**Screening crystals of space group R3 for a given lattice parameter a**

Among 12 crystals of space group R3, which has a lattice parameter a of 5.2299 Å, within 0.0200 Å? To find out, we calculated the lattice parameter a of one candidate at a time with rigid-ion Morse in LAMMPS 22 Jul 2025.

The following table gives the known mean atomic mass of each candidate.

| candidate | mean atomic mass (u) |
|---|---|
| MgTi2CoO6 | 27.5 |
| CaSc2SnO6 | 34.5 |
| TiNi2SnO6 | 38.0 |
| ZrMn2SnO6 | 41.6 |
| MgZnGe2O6 | 33.1 |
| Cr3FeO6 | 30.8 |
| CrAl3O6 | 22.9 |
| MgZnSi2O6 | 24.2 |
| MgZnSn2O6 | 42.3 |
| ZrTiNi2O6 | 35.2 |
| Mg4SiGeSn2O12 | 31.4 |
| MgZnSiGeO6 | 28.6 |

Among crystals of space group R3, a higher mean atomic mass mostly goes with a larger lattice parameter a, according to earlier results. This guides which candidate to try next.

The first candidate is CrAl3O6, whose lattice parameter a comes out as 4.7854 Å. The result falls short of the target, which points to a crystal with a higher mean atomic mass. For ZrTiNi2O6, with 35.2 u, the value is 5.2250 Å. This crystal satisfies the target of 5.2299 Å, which ends the search.